Calculations with PBEsol in VASP are used to find at which pressure the basal-plane thermal expansion coefficient at 300 K of CaMg2Bi2 (P-3m1) equals 11.1 ×10⁻⁶/K, within 0.2 ×10⁻⁶/K. Calculations are available only at 0, 1, 2 and 4 GPa.

The first run, at 0 GPa, gives 13.6 ×10⁻⁶/K.

The search began at the end of the range of settings, where the result came out too high. This leaves settings on one side only. With 2 GPa the calculation gives 11.1 ×10⁻⁶/K. Since the value is now within the tolerance, no further runs are needed. The search took two runs in all.